At which pressure does the volume per atom of ZrTi2Pb3O9 (Cmmm) come to 12.58 Å³, within 0.03 Å³? Calculations with r2SCAN+rVV10, carried out in the unnamed plane-wave code, are used to answer this. Calculations can be carried out only at the following settings: 0, 2, 4, 6 and 8 GPa.

The search begins at 0 GPa, where the result is 12.86 Å³.
With the value too high, the choice of the next setting follows from physics: pressure lowers the volume per atom. The run at 4 GPa gives 12.59 Å³.
This is within the tolerance, and the search ends here.